At which biaxial strain in the (001) plane does the maximum zone-centre phonon frequency without LO shift of CoSi (P2_13) come to 447.0 cm⁻¹, to within 0.6 cm⁻¹? We answer this question with PBEsol calculations in VASP. Only the settings -0.5, 0, +0.5 and +1 % may be used for runs. Intermediate values are not accessible.

We begin at 0 %, which yields 440.4 cm⁻¹.

Because the value is too low and its dependence on the setting is not yet known, a second run follows at +1 %. It gives 435.2 cm⁻¹.

The value has moved the wrong way, so the next setting, −0.5 %, lies on the other side. It gives 446.7 cm⁻¹.

This lies within the tolerance of the target, and the search ends here after three runs.